We searched for the biaxial strain in the (001) plane at which Sc2GaIn3N6 (Cm) had a density of 7.186 g/cm³, allowing a deviation of 0.020 g/cm³. All runs used PBEsol in VASP 6.6.1. We restricted ourselves to -2.4, -1.2, 0, +1.2 and +2.4 %, because no calculations could be carried out at any other setting.

As a starting point we chose 0 %. The result was 6.977 g/cm³.
At this point the value was too low. We knew that stretching a crystal usually lowers its density, so we chose -1.2 % as the next setting, on the side that this pointed to. It gave 7.077 g/cm³.
The last two runs defined a straight line, which met the target at about -2.5 %. We chose -2.4 % as the nearest setting, and it gave 7.177 g/cm³.
This met the target of 7.186 g/cm³ within the tolerance, so we stopped.